**Search over biaxial strain in the (001) plane for a target minimum direct gap of ScPO4 (I-4)**

At which biaxial strain in the (001) plane does ScPO4 (I-4) reach a minimum direct gap of 5.062 eV, within 0.010 eV? This is determined by calculations with PBE in GPAW 26.7.0. No runs are provided outside the set 0, +0.8, +1.6 and +2.4 %.

At 0 %, the first calculation yields 5.191 eV. After the first run, at a boundary setting, the value exceeded the target. The search continues on the one remaining side with +1.6 %, which yields 5.066 eV. This is within the tolerance, and the search ends.